The aim here is to find the biaxial strain in the (110) plane for which FeCo (CsCl type) has a magnetocrystalline anisotropy energy of −0.0247 meV/atom, to within 0.0010 meV/atom. Calculations were carried out with the unnamed code at the r2SCAN level. Runs are available at 0, +1.5, +3 and +4.5 % and at no other settings.

At 0 %, the calculated value is 0.0000 meV/atom. Since the first run was made at an extreme setting and the value obtained was too high, the remaining settings all lie on one side. Of these, +3 % is the next, and it gives −0.0207 meV/atom. As the value moved towards the target without reaching it, we went on to +4.5 %, where the result is −0.0269 meV/atom. The search ends without a setting inside the tolerance. The results for +3 % and +4.5 %, which are neighbours in the list of available settings, bracket the target of −0.0247 meV/atom. The nearer result is that for +4.5 %, namely −0.0269 meV/atom, and a straight line between the two would meet the target at about +4.0 %.

The table below lists all the calculations described above in the order in which they were carried out.

```
strain (%)	magnetic anisotropy, positive for an easy axis (meV/atom)
0	0.0000
3	-0.0207
4.5	-0.0269
```